**Biaxial strain in the (0001) plane as a control on the density of GaInSb2 (R3m)**

Using PBE in GPAW, we searched for the biaxial strain in the (0001) plane giving a density of 5.52 g/cm³ for GaInSb2 (R3m), to within 0.01 g/cm³. The available runs covered -2.4, -1.6, -0.8 and 0 % and no other settings.

A first run at 0 % gave 5.38 g/cm³.

−1.6 % came next and gave 5.52 g/cm³. It was chosen because the value had been too low and stretching a crystal usually lowers its density.

The value was within the tolerance, which ended the search.